Target: a strain normal to the plane of 1.040 % for TiTaCo12W2 (Amm2), within 0.090 %, reached by adjusting the biaxial strain in the (001) plane. Method: PBEsol, in VASP. Calculations are available only at the following settings: -1.5, -0.75, +0.75 and +1.5 %.

At +1.5 %, the starting point, the calculation gives -0.864 %. Because a crystal that is stretched in a plane usually gets thinner across it, a result that is too low tells us which side to search next. The protocol takes +0.75 % and obtains -0.444 %.

A linear estimate from the last two points puts the target near -1.90 %, so the run is made at -1.5 %, the closest setting available, and gives 0.993 %. The result lies close enough to the target of 1.040 %, and the search stops after three runs.